# ZnO (rock salt): setting the density by means of biaxial strain in the (001) plane

Calculations with PET-OMAD-S in UPET 0.3.1 are carried out at several settings of biaxial strain in the (001) plane in order to determine where the density of ZnO (rock salt) reaches 6.68 g/cm³, within 0.01 g/cm³. Calculations are available only at the following settings: 0, +1.5, +3 and +4.5 %.

An initial calculation at +1.5 % yields 6.87 g/cm³. With the value too high, the relation that stretching a crystal usually lowers its density determines the side on which to continue. The run at +3 % returns 6.77 g/cm³.

On a linear estimate from the last two runs, the target lies near +4.3 %. The closest setting available is +4.5 %, and the result there is 6.68 g/cm³. The deviation from 6.68 g/cm³ is within the tolerance. The search is therefore complete after three runs.